**Progress on a search of crystals of space group Immm by minimum direct gap**

Which of the 11 crystals of space group Immm reaches a minimum direct gap of 1.1 eV, within 0.1 eV? We answer this by calculating candidates one at a time with PBEsol in the unnamed plane-wave code.

For each candidate, the formation energy is known from previous calculations, as listed below.

```
candidate  formation energy (eV/atom)
Mg4ZnO5                         -2.49
Y2Se3                           -1.89
Mg2SnS3                         -1.08
Pb3Se2S                         -0.54
Zr4HfO10                        -3.48
NaLiCu2O2                       -1.04
Na3Ag2Cl5                       -1.28
La2TaN3O                        -1.86
Al2Se3                          -0.72
Mg2SnSe3                        -0.94
Hf3SiO8                         -3.22
```

For crystals of space group Immm, previous results suggest that the formation energy and the minimum direct gap tend to move in opposite directions: a higher formation energy mostly means a smaller minimum direct gap. The search makes use of this.

1. The search begins with Na3Ag2Cl5, with a minimum direct gap of 2.0 eV.
2. The target lies lower, so we went to a crystal with a higher formation energy: Al2Se3, at -0.72 eV/atom, which gives 1.1 eV.

This crystal is the one we were looking for, so the search stops here.